Determination of the share of N replaced by P that gave BN (single layer) the wanted mean nearest-neighbour distance

For BN (single layer), the share of N replaced by P was sought at which the mean nearest-neighbour distance equalled 1.67 Å to within 0.02 Å. All runs used GFN1-xTB in tblite. Runs were restricted to 0, 25, 50, 75 and 100 %.

The search started at 100 %, which gave 1.86 Å.
The initial setting was at one end of the range, and the result was too high. All remaining candidates lay on one side of it. The next run used 50 % and gave 1.57 Å.
A straight-line estimate through the last two results gave roughly 67 %. Rounded to the nearest available setting, 75 %, this yielded 1.66 Å.
The tolerance was met, and the search ended here.